### Searching among crystals that contain aluminium for a target band gap

The question in this section is which of 13 crystals that contain aluminium has a band gap of 1.684 eV, to within 0.200 eV. The band gap was calculated one candidate at a time with SCAN in VASP. The geometries come from an earlier relaxation with LDA. The mean atomic mass of each candidate is already known and is listed in the table below.

```
candidate            mean atomic mass (u)
Al6As5P (P3m1)                       47.3
Ta4AlGeC2 (P-6m2)                   105.9
Al3InN4 (Pm-3m)                      31.5
AlAgPbAs2 (Pmmm)                     98.4
La2AlGaO6 (C2/m)                     47.1
AlPtPb (Imma)                       143.1
InAlSb2 (F-43m)                      96.3
TaAlPb2O6 (P4/mmm)                   71.8
Al3BSb4 (R3m)                        72.3
LiAlPbAs2 (Pmmm)                     78.2
AlInSbP (R3m)                        73.6
MgSc2ZnAl2O8 (Imm2)                  25.8
ScZnAlO4 (Imma)                      28.8
```

Previous results indicate that, for crystals that contain aluminium, those with a higher mean atomic mass tend to have a smaller band gap. I used this to select the candidates.

The search started with Al3BSb4, giving a band gap of 0.000 eV. As this is too low, a crystal with a lower mean atomic mass was needed, and La2AlGaO6, at 47.1 u, gives 4.494 eV. A linear estimate based on the last two results suggests a mean atomic mass of about 62.9 u. Of the remaining crystals, TaAlPb2O6 (71.8 u) lies nearest to this, and its result is 1.785 eV. This is within the tolerance, so this crystal is the one that was being looked for.